The density of BAs (zinc blende) was to be brought to 5.07 g/cm³, within 0.01 g/cm³, by choosing the biaxial strain in the (001) plane. Each run used PBE+D3 in VASP 6.6.1. Runs were possible only at 0, +0.75, +1.5 and +2.25 %.

The first run, at 0 %, gave 5.18 g/cm³.

The last value came out too high. As stretching a crystal usually lowers its density, the appropriate side was clear, and +1.5 % produced 5.07 g/cm³. That met the target of 5.07 g/cm³ within the tolerance, which closed the search.